The biaxial strain in the (0001) plane is adjusted until the volume per atom of Na2PdC2 (P-3m1) lies within 0.1 Å³ of 18.1 Å³. Each run uses PET-OMat-S as implemented in UPET. Only the settings -1.2, 0, +1.2 and +2.4 % are accessible in the calculations.

The initial setting is 0 %. It gives 18.5 Å³. The last result was too high. The correction follows from the fact that stretching a crystal usually gives it more volume. The next run was made at −1.2 %. This gave 18.1 Å³. The result meets the target of 18.1 Å³ within the tolerance. No further run is needed, and the search ends after two runs.